The pressure is sought at which the lattice parameter a of SO2 (Aea2) reaches 5.8636 Å, within 0.0300 Å. This is answered by calculations with HSE06+D3 in VASP. Only the settings 0, 1.5, 3 and 6 GPa are available for runs.

A first run at 0 GPa gives 6.0987 Å. 3 GPa is chosen next. The reason is that the current value is too high and pressure usually shortens the lattice parameters. The run at 3 GPa gives 5.7172 Å. The last two runs are joined by a straight line. It meets the target at about 1.8 GPa. At 1.5 GPa, the nearest setting, 5.8560 Å is found. This is within the tolerance, and the search ends.